The task: find one of 8 crystals of three elements whose Fermi velocity is 4.91 ×10⁵ m/s, within 0.30 ×10⁵ m/s. We calculate candidates one by one with AM05 in SIESTA 5.4.2.

Earlier work gives us the mean nearest-neighbour distance for all candidates. The table collects them.

| candidate | mean nearest-neighbour distance (Å) |
|---|---|
| CuBiSe2 (R3m) | 2.5670 |
| InAg2Au (P4/mmm) | 2.8811 |
| Zr2BC (R-3m) | 2.3587 |
| TaNiSi (half-Heusler) | 2.4266 |
| WSiGe (I4mm) | 2.6343 |
| Al2NiAg (Heusler) | 2.6148 |
| CaCdAu2 (Heusler) | 2.9720 |
| Ti2CuRu (P4mm) | 2.5634 |

We draw on earlier results for crystals of three elements. In these, a larger mean nearest-neighbour distance mostly means a higher Fermi velocity. That steers the choice.

Candidate one is CaCdAu2. The calculation gives 9.60 ×10⁵ m/s. We need a lower value, so we move to a smaller mean nearest-neighbour distance. WSiGe has 2.6343 Å and gives 5.01 ×10⁵ m/s. That matches the target of 4.91 ×10⁵ m/s, and we stop here after two runs.